Of 11 sheets that contain sulfur, one is sought whose ionisation energy comes to 6.0 eV, within 0.1 eV. Each candidate is calculated in turn with PBEsol in GPAW with local orbitals.

From earlier calculations, the candidates have the following values of band gap:

| candidate | band gap (eV) |
|---|---|
| Zr2Hf2Se3S5 | 0.452 |
| Sn2SeS | 0.964 |
| HfSn3Se6S2 | 0.173 |
| ZrHfS4 | 0.922 |
| HfPtS4 | 0.760 |
| CdS | 0.828 |
| Al6Se5S | 1.978 |
| PbS | 1.563 |
| HfSn3Se2S6 | 0.436 |
| SnS | 1.282 |
| GeS | 1.310 |

Among sheets that contain sulfur, a larger band gap has mostly gone with a lower ionisation energy in earlier results, and the search uses this as a guide.

The search starts with Sn2SeS, which gives 4.3 eV. The value is too low. With a smaller band gap of 0.173 eV, HfSn3Se6S2 is next and gives 6.0 eV. Its result meets the target of 6.0 eV within the tolerance, and the search among the crystals ends.